At which biaxial strain in the (0001) plane does the volume per atom of CrSi2 (P6_422) reach 11.80 Å³, within 0.02 Å³? To answer this, calculations with PBE in GPAW 26.7.0 are run at several settings. The calculations, however, can only be carried out at -2.25, -1.5, -0.75 and 0 %, and at no other settings.

The first run, at 0 %, gives 11.94 Å³. The result up to this point is too high. It is known that stretching a crystal usually gives it more volume, so the setting has to be shifted accordingly, and with -1.5 % the calculation gives 11.68 Å³. Drawing a straight line through the two latest results, we expect the target near -0.81 %. We therefore run at -0.75 %, the closest setting available, and obtain 11.81 Å³. The target is met at -0.75 %, where the result is 11.81 Å³. This took three runs.